The question is which of 13 crystals of space group P4/mmm has an elastic constant C44 of 72.0 GPa, within 4.0 GPa. We calculate the elastic constant C44 with PET-OMat-S in UPET, one candidate at a time. Below are the values of volume per atom for all candidates, as obtained in earlier calculations.

```
candidate    volume per atom (Å³)
Co2AuSn                      14.7
Ga3Ni9C                      11.2
ZnFeCo2                      11.7
TaNbRu2                      16.2
NbMo3                        16.3
BeFeCo2                      10.1
NiPt2Os                      14.2
Fe9Co5Ni2                    11.5
Al5AgWMo                     15.6
Al6Cu3PtRu2                  13.6
La2CuAu                      25.9
TaCo6W                       11.8
TiTaW2                       16.6
```

For crystals of space group P4/mmm, previous results suggest that the volume per atom and the elastic constant C44 tend to move in opposite directions: a larger volume per atom mostly means a lower elastic constant C44. The search makes use of this.

1. We started with Al5AgWMo, which gives 85.9 GPa.
2. The target lies lower, so we went to a crystal with a larger volume per atom: TiTaW2, at 16.6 Å³, which gives 35.5 GPa.
3. From a linear estimate through the last two points, the target corresponds to a volume per atom near 15.9 Å³. The closest candidate left is TaNbRu2, at 16.2 Å³, which yields 68.6 GPa.

This is within the tolerance, so this crystal is the one sought.